This section asks which share of Cu replaced by Pt gives Cu (fcc) a density of 19.28 g/cm³, within 0.60 g/cm³, and answers it with EAM calculations in LAMMPS 22 Jul 2025. Calculations can be done at 0, 25, 50, 75 and 100 % and at no other setting.

Starting at 100 %, the result is 21.51 g/cm³. A value that is too high at the outermost setting leaves a single direction open. The search therefore continues with 75 % and obtains 19.36 g/cm³. The result lies close enough to 19.28 g/cm³, so the search stops after two runs.